**Screening crystals that contain aluminium for a target minimum optical phonon frequency**

Among 11 crystals that contain aluminium, we seek one with a minimum optical phonon frequency of 28 cm⁻¹ ± 7 cm⁻¹, computing candidates in turn with PET-OMat-S using UPET.

The bulk modulus of each candidate is known from earlier calculations, as listed below.

```
candidate,bulk modulus (GPa)
Al4GaAs5 (R3m),65.36
Al8As5P3 (Pm),72.34
TiAl2 (Cmmm),105.26
AlNi2Sb (Pmm2),118.27
Al2GaNi2Pt (Cmmm),162.00
VMnAl2B2 (Amm2),161.04
AlIn4AuAs5P (Cm),54.79
AlIn6Sb7 (Cm),41.13
Al2Ga2Sb3As (R3m),49.98
AlIn2SbAs4 (P3m1),44.41
HfAl2 (cubic Laves),119.37
```

For crystals that contain aluminium, earlier results link a higher bulk modulus mostly to a higher minimum optical phonon frequency. This guides the selection.

The calculation begins with Al4GaAs5 and yields 47 cm⁻¹.

To lower the result, the next candidate has a lower bulk modulus: AlIn4AuAs5P at 54.79 GPa, yielding 38 cm⁻¹.

The linear estimate is a bulk modulus of about 43.05 GPa. AlIn2SbAs4, whose bulk modulus is 44.41 GPa, comes nearest and gives 32 cm⁻¹.

This crystal meets the target of 28 cm⁻¹, ending the search after three runs.